For NiIrSi2 (Pmn2_1), the biaxial strain in the (001) plane yielding a volume per atom of 13.45 Å³ to within 0.03 Å³ is sought. PET-OMAD-S calculations with UPET are used for this purpose. Only the settings -3, -1.5, 0, +1.5 and +3 % were accessible to the calculations.

The first run, at 0 %, gives 13.13 Å³. The current value was too low. Given that stretching a crystal usually gives it more volume, a run at +1.5 % was carried out, and 13.30 Å³ was found. A straight line through the last two runs reaches the target at about +2.8 %. The nearest available setting, +3 %, gives 13.45 Å³. The tolerance is therefore satisfied, and the search was completed after three runs.